Find the share of As replaced by Sb for which the longitudinal speed of sound of GaAs (zinc blende) is 4.341 km/s, to within 0.040 km/s. The longitudinal speed of sound comes from PBEsol calculations in VASP. The available settings are 0, 25, 50, 75 and 100 %. There are no runs at any other setting.

We start at 0 %. That gives 4.886 km/s.

Too high at an extreme setting means the search can only move one way. The next run uses 50 % and returns 4.420 km/s.

Closer, but not there yet. Further in the same direction, at 75 %, we get 4.230 km/s.

The results for 50 % and 75 %, two neighbouring settings, lie on either side of 4.341 km/s. Neither is within the tolerance. Closest is 50 %, at 4.420 km/s. Joining the two results with a straight line, the target is reached at about 60 %.